### Finding the share of C replaced by Ge that gives C (diamond) a set lattice parameter a

The lattice parameter a of C (diamond) depends on the share of C replaced by Ge. We look for the setting that gives 5.46 Å, within 0.10 Å. Each run uses PBE in GPAW 26.7.0. Our data set gives results at 0, 12.5, 50, 87.5 and 100 % only.

We start at 12.5 %. The result is 3.87 Å. We fall short of the target. A second run at 50 % shows the direction. It gives 4.62 Å. A straight line through the last two runs reaches the target at about 92 %. The nearest available setting is 87.5 %. It gives 5.49 Å. We are within the tolerance now, and the search stops after three runs.